Target: a band gap of 2.354 eV ± 0.005 eV for Li2MoGeO6 (R-3), by adjusting the shear strain between [11-20] and [1-100]. Calculations: PBEsol, VASP 6.6.1. Runs are restricted to 0, +1.5, +3 and +4.5 %, and no other settings can be requested.

The search begins at 0 %, with a result of 2.382 eV. +3 % is tried next and gives 2.321 eV. It was the only direction left, because the first run used an extreme setting and its value was too high. The last two runs, joined by a straight line, point to about +1.4 %. The closest setting we can use is +1.5 %, giving 2.353 eV. With this result inside the tolerance, the search is complete.